**Search among crystals of space group P-4m2 for a given band gap**

The task is to find, among 13 crystals of space group P-4m2, one with a band gap of 1.626 eV to within 0.100 eV. Candidates are calculated one by one with G0W0@PBE in VASP 6.6.1. All structures used here had first been relaxed with PBEsol. The mean atomic mass of each candidate is already known and is listed below.

| candidate | mean atomic mass (u) |
|---|---|
| ZrGeO4 | 37.98 |
| Ga2SbP | 73.05 |
| Ga4As3P | 66.83 |
| Al3InSb2As2 | 73.64 |
| V2Co2SiGe | 53.41 |
| ScInN2 | 46.95 |
| NbAlO4 | 30.65 |
| Al3InAs2P2 | 50.94 |
| ZrHf3O8 | 62.89 |
| LaTaO4 | 63.98 |
| GeSiC2 | 31.18 |
| TaAlO4 | 45.32 |
| Ga3AlAs4 | 66.98 |

In earlier results for crystals of space group P-4m2, those with a higher mean atomic mass have mostly shown a smaller band gap. The search makes use of this.

For Ga2SbP, the first candidate, the band gap comes out at 0.743 eV. With the result below the target, LaTaO4 follows, having a mean atomic mass of 63.98 u, which is lower. Its result is 3.129 eV. A linear estimate from the last two results places the target near a mean atomic mass of 69.69 u. The closest remaining candidate is Ga3AlAs4, at 66.98 u, which yields 1.460 eV. The straight line through the two most recent results meets the target at a mean atomic mass of about 66.68 u. Nearest of the rest is Ga4As3P, at 66.83 u, with a result of 1.567 eV. With the target of 1.626 eV met within the tolerance, the search ends here, after four runs, with this crystal.